Target minimum optical phonon frequency for In3Ni2 (P-3m1): a search over biaxial strain in the (11-20) plane

The aim is to find the biaxial strain in the (11-20) plane at which In3Ni2 (P-3m1) has a minimum optical phonon frequency of 102.3 cm⁻¹, to within 0.5 cm⁻¹. I use PBEsol in the unnamed plane-wave code. Runs are available at -1, 0, +1 and +2 % and at no other settings.

Starting at +1 %, I get 107.9 cm⁻¹. Too high so far. I probe −1 % to see which way the value moves, and obtain 111.7 cm⁻¹. Wrong direction. I switch to +2 % on the other side and get 102.4 cm⁻¹. +2 % gives 102.4 cm⁻¹, which is close enough to 102.3 cm⁻¹. That completes the search in three runs.